## Volume per atom of MgCdF4 (Cmmm) as a function of biaxial strain in the (010) plane

The aim is to set the biaxial strain in the (010) plane so that MgCdF4 (Cmmm) reaches a volume per atom of 12.99 Å³, to within 0.07 Å³. Calculations with PBE in VASP are used for this. We can only run the calculations at -3, -1.5, 0, +1.5 and +3 %.

To begin, we take 0 %. This yields 13.66 Å³.

The result so far is too high. Physics gives a guide here: stretching a crystal usually gives it more volume. Following it, we choose -3 % and obtain 13.02 Å³. The result falls within the tolerance. No further runs are needed.